Sought is the pressure that brings the maximum zone-centre phonon frequency without LO shift of SiC (wurtzite) to 850.4 cm⁻¹, to within 1.0 cm⁻¹, as calculated with PBEsol in VASP 6.6.1. The setting must be one of 0, 2, 4 and 6 GPa, as no other runs are possible.

Starting at 2 GPa, the result is 834.2 cm⁻¹. Too low so far. A second run at 0 GPa, needed to see the direction, gives 825.7 cm⁻¹.

From the last two runs, a linear estimate gives about 5.8 GPa. Of the settings available, 6 GPa is nearest: 850.8 cm⁻¹. Since this lies within the tolerance of the target value, no further runs are needed.